The question addressed here is which pressure yields a lattice parameter a of 5.6605 Å for Ge (diamond), within 0.0050 Å. It is answered by PBEsol calculations in Quantum ESPRESSO. Only the settings 0, 1, 2 and 4 GPa could be sampled in the runs.

At 0 GPa, a value of 5.6715 Å is obtained.

It is known that pressure usually shortens the lattice parameters. With the value so far too high, 1 GPa was therefore calculated next, giving 5.6442 Å.

The search was ended without a match. Although 5.6605 Å lies between the results of 0 GPa and 1 GPa, adjacent in the set of available settings, both deviate by more than the tolerance. The nearest value, 5.6715 Å, was obtained with 0 GPa, and interpolation places the target at about 0.4 GPa.